Search over pressure for a given lattice parameter c of MnSnO3 (R-3)

The question addressed here is at which pressure the lattice parameter c of MnSnO3 (R-3) comes to 14.4464 Å, allowing a deviation of 0.0200 Å. Calculations with PET-OMat-S, run in UPET 0.3.1, are used to answer it. Because runs are possible only at 0, 2.5, 5 and 7.5 GPa, any setting outside this list lies beyond what the data set can address.

The search begins at 0 GPa, where the result is 14.7201 Å.

The result up to here was too high. Given that pressure usually shortens the lattice parameters, the appropriate next setting was 5 GPa, and it gave 14.4368 Å. As this lies within the tolerance of the target, the search ended at this point.